The target is a volume per atom of 16.695 Å³ for LaYCo4Au4As4 (Pm), within 0.008 Å³. The setting to vary is the strain along [100] under uniaxial stress. Each run uses PBEsol in the unnamed code. We can run the calculation at -1, 0, +1 and +2 %, and at no other setting.

A run at 0 % comes first. It returns 16.739 Å³. The value so far is too high. We know that stretching a crystal usually gives it more volume. The next setting is therefore -1 %. It gives 16.694 Å³. The result is close enough to 16.695 Å³. No further run is needed. Between the runs, the value would be exactly 16.695 Å³ near -0.98 %.